# Which of the crystals that contain arsenic has the wanted effective hole mass

The question was which of 10 crystals that contain arsenic had an effective hole mass of 0.16 mₑ, within 0.02 mₑ. We calculated the effective hole mass one candidate at a time, with r2SCAN in the unnamed plane-wave code. We did not relax the structures here. That had been done earlier with PBEsol.

We started from earlier results. The table gives the minimum direct gap for each candidate.

| candidate | structure | minimum direct gap (eV) |
|---|---|---|
| AlGa4InAs2P4 | Cm | 1.762 |
| Ga4InAs5 | R3m | 0.462 |
| Ga5AsP4 | R3m | 1.722 |
| Ga3In2AsN4 | P1 | 0.603 |
| AlGa4As5 | R3m | 1.153 |
| Al4Ga4As5P3 | Pm | 1.485 |
| Ba3B2As4 | P2_12_12_1 | 1.693 |
| AlGa5As3P3 | Cm | 1.547 |
| Al2InAsP2 | P3m1 | 2.238 |
| SrAgAs | P4_2/mmc | 0.950 |

The choice followed earlier results for crystals that contain arsenic. In these, the effective hole mass was mostly larger where the minimum direct gap was larger. A first calculation on Al4Ga4As5P3 gave an effective hole mass of 0.28 mₑ. That was too high. So a crystal with a smaller minimum direct gap came next: AlGa4As5, with 1.153 eV. It gave 0.15 mₑ. AlGa4As5 met the target with 0.15 mₑ. We stopped after two runs.